## Screening crystals of three elements by density

We look for a density of 2.65 g/cm³, within 0.20 g/cm³, among 11 crystals of three elements. One crystal is calculated at a time. The method is vdW-DF-C09, and the program is SIESTA.

The table below gives the known mean atomic mass of every candidate.

| candidate | mean atomic mass (u) |
|---|---|
| In3Ni8Bi (P-6m2) | 85.25 |
| InCuTe2 (I-42d) | 108.39 |
| HfTeS (P3m1) | 112.72 |
| CaAl2Si2 (P-3m1) | 30.04 |
| NaBiSe2 (R-3m) | 97.48 |
| AlBN2 (P-6m2) | 16.45 |
| BSbP2 (P3m1) | 48.63 |
| Ca3SnN (Pm-3m) | 50.59 |
| Ca2HN (P-3m1) | 23.79 |
| GeSb2Se4 (I-4m2) | 90.29 |
| Zn2CdO3 (P3m1) | 48.53 |

Among crystals of three elements, a higher mean atomic mass usually goes with a higher density. The search uses this to pick the next candidate.

The search starts with GeSb2Se4. The result is 5.69 g/cm³. The result is above the target. The next candidate should have a lower mean atomic mass. That is Zn2CdO3, at 48.53 u, which gives 6.11 g/cm³. Zn2CdO3 did not follow the tendency. Its result is further from the target. The mean atomic mass is not the whole story, and the search goes on. Since the value exceeds the target, we choose a lower mean atomic mass: Ca2HN (23.79 u), which gives 2.50 g/cm³. This crystal meets the target. No further candidates were checked.